### Searching films with (010) faces for a chosen minimum direct gap

Here the target is a minimum direct gap of 1.1 eV, within 0.1 eV. There are 12 films with (010) faces to choose from. We work through them one at a time with PBEsol in VASP.

Below is the mean nearest-neighbour distance for each candidate. These values come from earlier calculations.

| candidate | crystal structure | film | mean nearest-neighbour distance (Å) |
|---|---|---|---|
| AlAuS3(010) | Cc | 16.9 Å | 2.29 |
| MgV2O6(010) | C2/m | 5.2 Å | 1.72 |
| Sb4Te5Se(010) | C2/m | 4.2 Å | 2.72 |
| SnSiO4(010) | P2_12_12 | 4.9 Å | 1.73 |
| Mg2SeS(010) | Pmmn | 21.3 Å | 2.60 |
| LiLa2TaO6(010) | P2_1/c | 11.5 Å | 2.03 |
| CdHg2Te3(010) | Imm2 | 6.9 Å | 2.77 |
| CuAgS(010) | Cmcm | 13.5 Å | 2.27 |
| MgCd3Se2S2(010) | Cm | 8.4 Å | 2.48 |
| Cs2BrClO6(010) | Cm | 6.4 Å | 1.88 |
| Al5InAs3P3(010) | Cm | 12.0 Å | 2.39 |
| GaIn2SbAs2(010) | Imm2 | 19.3 Å | 2.55 |

We use a rule from earlier results for films with (010) faces. A larger mean nearest-neighbour distance usually comes with a smaller minimum direct gap. This guides the choice.

The first candidate is Cs2BrClO6(010). Its minimum direct gap comes out at 4.4 eV.

Too high. The next candidate should have a larger mean nearest-neighbour distance. We take CdHg2Te3(010) (2.77 Å), which gives 1.0 eV.

So this crystal is the one sought. We stop here.